**GaSe (single layer): reaching a target band gap by varying the biaxial strain in its plane**

For GaSe (single layer), we look for the biaxial strain in its plane that brings the band gap to 3.7 eV, allowing a tolerance of 0.1 eV. Each run is a GLLB-SC calculation in GPAW. All structures had first been relaxed with PBEsol, and the calculations were then done on those structures. Calculations can be run only at the settings -0.8, 0, +0.8 and +1.6 %.

Our starting point is 0 %. There the result is 3.4 eV. Since the result is too low and one run does not show which way to move, a second run follows at +0.8 %. It yields 3.2 eV. If we draw a straight line through the last two results, it meets the target near -1.20 %. We therefore run at -0.8 %, the closest available setting, and obtain 3.7 eV. The result is within the tolerance of the target value, so no further runs are needed. In total the search took three runs.

The table below lists all the runs described above, in the order in which they were carried out.

| strain (%) | band gap (eV) |
|---|---|
| 0 | 3.4 |
| 0.8 | 3.2 |
| -0.8 | 3.7 |